Looking through crystals of the CsCl type for the right volume per atom

Goal: find a crystal among 9 crystals of the CsCl type with a volume per atom of 8.77 Å³ ± 0.70 Å³. Each candidate gets its own LDA run in ABINIT 10.8.3.

Each candidate's mean atomic mass is already available. The list:

```
candidate,mean atomic mass (u)
TiNi,53.3
BeNi,33.9
TaN,97.5
InTe,121.2
CsBr,106.4
ZnAu,131.2
AlRh,64.9
EuZn,108.7
NbRu,97.0
```

Past results on crystals of the CsCl type point one way. A higher mean atomic mass usually comes with a larger volume per atom, and that helps decide what to try.

Candidate 1 is EuZn, with a volume per atom of 24.16 Å³. Too high. Going to a lower mean atomic mass, I picked TiNi (53.3 u), which gives 12.66 Å³. A straight line through the last two results puts the target at a mean atomic mass of about 34.6 u. Among the remaining candidates, BeNi comes nearest, at 33.9 u. It gives 8.37 Å³. That matches the target of 8.77 Å³, and the search is done after three runs.